### Locating the wanted density among crystals that contain oxygen

Goal: a density of 5.39 g/cm³, within 0.20 g/cm³, among 13 crystals that contain oxygen. One candidate per run, calculated with PBE in the unnamed code. Each candidate is listed with its known mean atomic mass:

```
candidate	structure	mean atomic mass (u)
Ga2Sn2O3	P4mm	60.69
NiO	Cm	37.35
PbO2	Cmce	79.73
CrO2	P6_3/mmc	28.00
SnO2	Imm2	50.24
CuSnO	Pmmm	66.08
Zn2SbO3	Pmmm	50.09
MgHf2O2	I4/mmm	82.66
K2ZrO2	P6/mmm	40.28
Sr4AlO5	P3m1	45.75
In2O	rutile	81.88
CdO2	P6_3/mmc	48.14
MgZn5O6	P3m1	37.27
```

Within crystals that contain oxygen, candidates with a higher mean atomic mass have mostly shown a higher density in earlier results, which directs the selection.

Starting with PbO2, the result is 9.97 g/cm³.

This is too high, so the next candidate has a lower mean atomic mass: MgZn5O6, with 37.27 u. It gives 5.03 g/cm³.

A straight line through the last two results puts the target at a mean atomic mass of about 40.36 u. Of the remaining candidates, K2ZrO2 comes nearest (40.28 u) and gives 2.78 g/cm³.

K2ZrO2 runs against the heuristic: its result lies further from the target. Other factors than mean atomic mass matter, so the search continues. To raise the result, CuSnO is tried, with a higher mean atomic mass of 66.08 u. It gives 5.46 g/cm³.

This is the crystal being looked for. The search ends after four runs.